For H4C8N (P-1), find the pressure that gives a band gap of 1.640 eV, to within 0.010 eV. You compute each setting with TASK in VASP 6.6.1. Before these calculations, another method, HSE06+D3, relaxed the structures. You can run the calculation only at 0, 0.5, 1, 1.5 and 2 GPa.

At 1.5 GPa, the first calculation yields 1.695 eV. That is too high, and one run does not show which way to go, so the second run uses 2 GPa. It gives 1.645 eV. This lies within the tolerance, so the search stops.